Among 11 crystals that contain tin, we look for an elastic constant C13 of 114 GPa, within 2 GPa, and run PET-OMAD-S in UPET 0.3.1 on one candidate at a time. Previous calculations supply the volume per atom for each candidate, listed here.

| candidate | structure | volume per atom (Å³) |
|---|---|---|
| SnPb4Se5 | I4/mmm | 28.0 |
| Ge4SnC | I-4m2 | 20.3 |
| Sn6SeS5 | P-3m1 | 24.0 |
| PtSn | NiAs type | 20.0 |
| SnO2 | I4_1/amd | 13.7 |
| Cd2SnSe3 | I4/mmm | 23.6 |
| Zn3Pt3Sn2 | R3m | 18.7 |
| Li2ZnSnS4 | I-42m | 20.7 |
| CuAuSn | I4/mmm | 17.7 |
| InAg9AuSn | P4mm | 17.5 |
| ZnSnAsN | R3m | 18.7 |

The choice follows a trend in earlier results for crystals that contain tin: a larger volume per atom usually comes with a lower elastic constant C13.

SnPb4Se5 comes first and gives 10 GPa. The result falls short of the target. We therefore pick SnO2, whose volume per atom is smaller at 13.7 Å³, and obtain 114 GPa. This crystal meets 114 GPa, and the search concludes.